Our task is to find, among 11 crystals that contain aluminium, a crystal with an elastic constant C44 of 93.85 GPa, within 3.00 GPa. Each candidate gets its own MACE-MPA-0 calculation in MACE 0.3.16. Here is the formation energy for each candidate, taken from earlier calculations.

\begin{tabular}{lr}
\hline
candidate & formation energy (eV/atom) \\
\hline
TiAlCoAg (P4mm) & -0.2875 \\
HfAlCo2 (P4/mmm) & -0.5121 \\
TiAlCu (P3m1) & -0.0562 \\
Al2CoCu (Heusler) & -0.3844 \\
Ta2Al3Ni (R-3m) & -0.4536 \\
Al3Ga2As3P2 (R3m) & -0.4683 \\
Al3Ga2SbAs4 (R3m) & -0.3690 \\
Nb8Al2C3N3 (P-3m1) & -0.7039 \\
AlNiCu2 (R3m) & -0.1052 \\
TiAl2PbO6 (P4/mmm) & -2.3080 \\
ScAl2BiO6 (P4/mmm) & -2.5718 \\
\hline
\end{tabular}

If we look at earlier results for crystals that contain aluminium, a higher formation energy mostly comes with a lower elastic constant C44. We choose the next candidate with that in mind.

1. We begin with AlNiCu2 and get 54.84 GPa.
2. That is too low, so we pick a crystal with a lower formation energy: Nb8Al2C3N3, at −0.7039 eV/atom, which gives 115.03 GPa.
3. If we draw a straight line through the last two points, the target sits near a formation energy of −0.4932 eV/atom. The closest remaining candidate is HfAlCo2, at −0.5121 eV/atom, and it gives 95.79 GPa.

This crystal meets 93.85 GPa, and we need to look no further.